We want to find the pressure at which the lattice parameter b of TaVO5 (P2/m) comes to 3.578 Å, to within 0.005 Å, using LDA calculations in SIESTA. Only the settings 0, 5, 10 and 15 GPa are available for runs.

The search begins at 15 GPa, with a result of 3.472 Å. Our current value was too low. Physics helps here: pressure usually shortens the lattice parameters. That fixes the side of the next setting, 5 GPa, and the run there gave 3.535 Å. The last two runs define a straight line that crosses the target at about −1.8 GPa. At 0 GPa, the closest setting we can use, the result is 3.575 Å. That meets the target of 3.578 Å within the tolerance, which ends the search after three runs.